Among 10 crystals that contain boron, one with a shear modulus of 50.60 GPa is sought. The tolerance is 3.00 GPa. Candidates are calculated one after the other with PET-OMat-S in UPET 0.3.1.

The volume per atom of every candidate is known from earlier calculations. It is listed below.

| candidate | structure | volume per atom (Å³) |
|---|---|---|
| AlInB4P3N3 | Cm | 11.254 |
| GaInBP3 | Imm2 | 19.013 |
| B2PN | P-4m2 | 8.771 |
| FeCo2SnB | P4/mmm | 11.618 |
| FeCo2NiB4 | Amm2 | 7.866 |
| GdCoAgB2 | I-4m2 | 13.019 |
| LaMo2B2 | I4/mmm | 15.990 |
| AlBAsN | P3m1 | 12.685 |
| Al3BAs2P2 | Fmm2 | 19.503 |
| Ga5BAs6 | P3m1 | 22.128 |

The candidates are crystals that contain boron. For such crystals that contain boron, earlier results link a larger volume per atom with a lower shear modulus in most cases. The choice relies on this link.

The search starts with GdCoAgB2. The result is 65.39 GPa. That is too high. The next candidate has a larger volume per atom. It is LaMo2B2, with a volume per atom of 15.990 Å³. It gives 59.91 GPa. The last two results define a straight line. It reaches the target at a volume per atom of roughly 21.037 Å³. Ga5BAs6, at 22.128 Å³, is the nearest remaining crystal. It yields 40.73 GPa. The last two results suggest, on a straight line, a volume per atom of about 18.969 Å³. The nearest candidate still open is GaInBP3 (19.013 Å³). Its result is 49.13 GPa. That is the crystal looked for. No further candidates are needed.